The question is which of 12 sulfur-doped crystals has a substitution energy of 4.08 eV, within 0.20 eV. I calculated the substitution energy one candidate at a time with r2SCAN in the unnamed plane-wave code.

The table below lists the distance to the site's neighbours of every candidate, as known from earlier calculations.

```
candidate,crystal structure,defect,mean distance to neighbours (Å)
YGaO3,P6_3cm,"S-doped, cell of 30 atoms",2.1960
Y3SnC,Pm-3m,"S-doped, cell of 35 atoms",2.5983
Cu2GeO4,I4_1/amd,"S-doped, cell of 28 atoms",2.1814
Zr5Sn2C3,R-3m,"S-doped, cell of 30 atoms",2.4978
PbSe2,I4/mcm,"S-doped, cell of 24 atoms",2.2443
Ni3O8,R-3,"S-doped, cell of 33 atoms",1.5924
ScInN2,P4/mmm,"S-doped, cell of 32 atoms",2.4903
Ta2F,Fmmm,"S-doped, cell of 36 atoms",2.2815
BaWO4,I4_1/a,"S-doped, cell of 24 atoms",2.1893
Ta4NbC4,I4/m,"S-doped, cell of 36 atoms",2.4207
BaGeB2O6,R-3,"S-doped, cell of 40 atoms",1.8216
SiO2,P6_322,"S-doped, cell of 36 atoms",2.0992
```

In earlier results for sulfur-doped crystals, the ones with a larger distance to the site's neighbours mostly had a lower substitution energy, which is what I used here. For S-doped Zr5Sn2C3, my first candidate, the substitution energy is -0.39 eV. That is too low. The next candidate has a smaller distance to the site's neighbours. It is S-doped BaGeB2O6, at 1.8216 Å, and it gives 4.07 eV. That matches 4.08 eV, so this is the crystal I was after, found in two runs.